HfS2 (CdI2 type): volume per atom against pressure

This run series determines the pressure at which the volume per atom of HfS2 (CdI2 type) reaches 21.74 Å³, within 0.20 Å³. Each run is an optB88-vdW calculation in CP2K. Runs are possible only at the following settings: 0, 2, 4 and 8 GPa.

The first run is at 0 GPa. It gives 22.19 Å³. The value so far is too high. Since pressure lowers the volume per atom, the next setting is taken from the side this points to. That setting is 2 GPa. It gives 21.21 Å³. No available setting meets the tolerance. The neighbouring settings 0 GPa and 2 GPa give results on either side of 21.74 Å³. Of the two, 0 GPa comes closest, with 22.19 Å³. Linear interpolation places the target near 0.9 GPa.